**The formation energy of crystals that contain vanadium and the search for a prescribed value**

It is asked which of 15 crystals that contain vanadium has a formation energy of −0.516 eV/atom, within 0.040 eV/atom. The formation energy is calculated with r2SCAN in the unnamed plane-wave code for one candidate at a time. From earlier calculations, the volume per atom is known for each of the candidates. The table below gives these values.

| candidate | structure | volume per atom (Å³) |
|---|---|---|
| Ta2VN3 | P-6 | 10.665 |
| NbV2WSi4 | Pmm2 | 14.224 |
| VWSiC | Pmm2 | 12.465 |
| VCoSi2 | Pmmm | 11.476 |
| VMoSi2Ge2 | Aem2 | 13.865 |
| V2Mo8Si3Ge3 | C2 | 14.284 |
| VMo | CsCl type | 14.284 |
| V3WSi2 | Fmm2 | 13.454 |
| Nb2V2CN3 | P4mm | 9.929 |
| TaVGe | I4/mmm | 16.144 |
| VPt3 | Cu3Au type | 14.808 |
| TiVCN | P4mm | 9.282 |
| V2Mn2O7 | C2/m | 12.391 |
| V4C3O | Cmmm | 9.015 |
| V3Al2MoN2 | P3m1 | 11.807 |

For crystals that contain vanadium, a larger volume per atom has mostly been found to go with a higher formation energy in earlier results, and the choice of the next candidate is guided accordingly.

The calculation is first performed for TaVGe, yielding a formation energy of −0.148 eV/atom. A crystal with a smaller volume per atom is needed because the last value is too high. The choice falls on VPt3 (volume per atom 14.808 Å³), which gives −0.525 eV/atom. This crystal is therefore the one that was sought, and the search ends.